Crystals of space group P6_3mc screened for volume per atom

The question is which of 8 crystals of space group P6_3mc has a volume per atom of 13.877 Å³, within 0.800 Å³. I calculated the volume per atom for one candidate at a time, with vdW-DF-cx in SIESTA.

The candidates and their known mean atomic mass:

```
candidate  mean atomic mass (u)
HgS                       116.3
GaInBiI                   130.1
WTeSe                     130.1
SiC                        20.0
BiSeCl                    107.8
SnSeS                      76.6
H4NF                        6.2
ZnS                        48.7
```

For crystals of space group P6_3mc, earlier results link the two properties. Those with a higher mean atomic mass mostly have a larger volume per atom. I picked candidates on that basis.

I started with BiSeCl, which gives 29.420 Å³.

That is too high. So the next candidate has a lower mean atomic mass: SiC, at 20.0 u. It gives 10.562 Å³.

The last two results, on a straight line, reach the target at a mean atomic mass near 35.4 u. Among the candidates left, ZnS is nearest with 48.7 u. It comes out at 19.431 Å³.

I stopped the search after three runs without a match. We were aiming for 13.877 Å³. The results and the search rule put the wanted mean atomic mass between 20.0 u and 48.7 u. No candidate left untried has a mean atomic mass in that window. The closest was SiC, with 10.562 Å³.